## Tuning the maximum zone-centre phonon frequency without LO shift of AlGaCO (R3m) by pressure

Calculations with PBEsol in the unnamed plane-wave code were used to determine at which pressure the maximum zone-centre phonon frequency without LO shift of AlGaCO (R3m) came to 738 cm⁻¹, within 4 cm⁻¹. Only the settings 0, 5, 10 and 20 GPa were available for the runs.

At 0 GPa, the first run gave 696 cm⁻¹. Since the first run was at the limit of the range and gave too low a value, every remaining candidate lay on one side of it. The following run used 5 GPa and returned 719 cm⁻¹. A straight line through the last two runs reached the target at about 9.1 GPa. The nearest available setting was 10 GPa, which gave 739 cm⁻¹. That value was close enough to 738 cm⁻¹, and no further runs were made. In total the search took three runs.